The task was to find, by calculation with PBE in VASP, the biaxial strain in the (010) plane at which HfO2 (Pnma) has a minimum direct gap of 3.589 eV within 0.030 eV. Keep in mind that we can run it at -2, -1, 0, +1 and +2 %, and at no other setting.

The first run was at 0 %, with a result of 3.406 eV. This is below the target, but a single run doesn't show which way to move. A second run at -1 % gave 3.580 eV. That meets the target within the tolerance, so there was no need to go further. In all, the search used two runs.